We look for the pressure at which the band gap of MgGeO3 (R32) equals 2.78 eV, allowing a tolerance of 0.02 eV. The answer comes from calculations with PBE in VASP. The data set covers the settings 0, 2, 4 and 8 GPa and no others.

The first run, at 0 GPa, gives 2.73 eV.

Run one used an extreme setting and fell short of the target. With only one direction left to try, 4 GPa came next and gave 2.94 eV.

With the target bracketed by the runs at 0 GPa and 4 GPa, the next setting is 2 GPa, between them. This gives 2.84 eV.

Between 0 GPa and 2 GPa, two adjacent settings, the computed value passes 2.78 eV, but neither result is within the tolerance. 0 GPa is the closer one, with 2.73 eV. Interpolating linearly, the target would be reached at about 0.9 GPa.